A wanted band gap among crystals of space group C222 that contain oxygen

Here 11 crystals of space group C222 that contain oxygen are searched for a band gap of 4.99 eV, within 0.20 eV. r2SCAN runs in VASP take them one after another. The crystal structures were relaxed beforehand with PBEsol.

The mean atomic mass is already known for every candidate:

```
candidate   mean atomic mass (u)
Si2CO6                     18.24
Zr2GeO6                    39.01
Hf2TiWO8                   59.72
HfTi2WO8                   48.84
Ti4GeSnO12                 31.93
ZrTi3O8                    30.23
TaNbV2O8                   41.98
Ti2GeO6                    29.37
Zr2TiNbO8                  37.60
GeC2O6                     21.41
Ti2SiO6                    24.42
```

In earlier results on crystals of space group C222 that contain oxygen, mean atomic masses and band gaps mostly move in opposite directions: a higher mean atomic mass, a smaller band gap. That guides the choice.

Starting with Hf2TiWO8 gives 0.00 eV. Too low. A crystal with a lower mean atomic mass comes next: Zr2TiNbO8, at 37.60 u. It gives 0.00 eV. To bring the value up, the next candidate has a lower mean atomic mass: Si2CO6 (18.24 u). It returns 6.63 eV. Joining the last two results by a straight line points to a mean atomic mass of roughly 23.03 u. Ti2SiO6 lies nearest with 24.42 u and yields 4.13 eV. A straight line through the last two results puts the target at a mean atomic mass of about 22.29 u. Closest among those left is GeC2O6 (21.41 u), which gives 4.99 eV. That matches 4.99 eV within the tolerance, so this is the crystal.